Our question is simple to state: what biaxial strain in its plane brings the minimum direct gap of GaIn5Se6 (single layer) to 1.57 eV, to within 0.03 eV? Calculations with PBEsol in VASP 6.6.1 will tell us. Runs are available at 0, +1, +2 and +3 % and at no other settings.

Starting at +3 %, the calculation returns 1.24 eV.

The value from the first run, made at the end of the range, is too low. The remaining settings all lie on one side, so +2 % comes next. It yields 1.40 eV.

A linear estimate from the last two runs points to about +0.9 %. The nearest setting available is +1 %, and there the result is 1.57 eV.

We are now close enough to the target of 1.57 eV, and the search is complete after three runs.

The runs described so far are summarised below, in the order in which they were done.

| strain (%) | minimum direct gap (eV) |
|---|---|
| 3 | 1.24 |
| 2 | 1.40 |
| 1 | 1.57 |